We search 14 films that contain aluminium for an ionisation energy of 6.85 eV. The tolerance is 0.10 eV. Candidates are calculated one after the other with HSE06@PBE in GPAW. All geometries had been optimized with PBE before this work.

The table lists the band gap of each candidate, taken from earlier calculations.

| candidate | crystal structure | film | band gap (eV) |
|---|---|---|---|
| Al3Ga3Sb3As2P(10-10) | P31m | 6.3 Å | 0.945 |
| AlGaSbP(11-20) | R3m | 8.3 Å | 1.504 |
| AlIn2As3(100) | I-4m2 | 8.5 Å | 1.565 |
| Al3GaO6(100) | – | 12 Å, Ga at the surface | 5.288 |
| AlAgO2(11-20) | R-3m | 8.7 Å | 2.667 |
| AlN(0001) | P6_3/mmc | 6.3 Å | 4.381 |
| Al3InP4(11-20) | P3m1 | 9.9 Å | 2.308 |
| Al6As5P(010) | Cm | 18.1 Å | 1.652 |
| AlGa2Sb2As(100) | Imm2 | 4.3 Å | 1.366 |
| Al2O3(0001) | R-3c | 4.4 Å | 5.037 |
| YAlO3(11-20) | R-3c | 10.6 Å | 5.635 |
| Al2Ga3N5(110) | – | 8 Å, Al at the surface | 2.665 |
| AlIn4P5(100) | I-4 | 18.5 Å | 1.631 |
| LiAlO2(11-20) | R-3m | 4.2 Å | 4.127 |

For films that contain aluminium, band gap and ionisation energy mostly rise together in earlier results. A larger band gap therefore suggests a higher ionisation energy.

The search begins with Al3Ga3Sb3As2P(10-10), which gives 5.36 eV. Below the target, the search moves to a larger band gap and takes AlAgO2(11-20) (2.667 eV). This gives 6.34 eV. Since this is too low, a crystal with a larger band gap is taken next: LiAlO2(11-20), with a band gap of 4.127 eV, which gives 6.59 eV. Since the value is too low, we try Al2O3(0001). Its band gap of 5.037 eV is larger. The result is 6.92 eV. This crystal is the one sought, and the search stops.